At which biaxial strain in the (0001) plane does the volume per atom of NaScO2 (R-3m) reach 12.4 Å³, within 0.1 Å³? PW91 calculations in VASP are used to find out. Only -1, 0, +1 and +2 % can be used as settings for the runs.

At 0 %, the first calculation yields 12.0 Å³. The value so far is too low. Since stretching a crystal usually gives it more volume, the next run uses +1 %, which gives 12.2 Å³.

The last two runs, joined by a straight line, point to about +2.0 %. At +2 %, the nearest setting available, the result is 12.4 Å³. That matches the target of 12.4 Å³ within the tolerance, and the search stops here.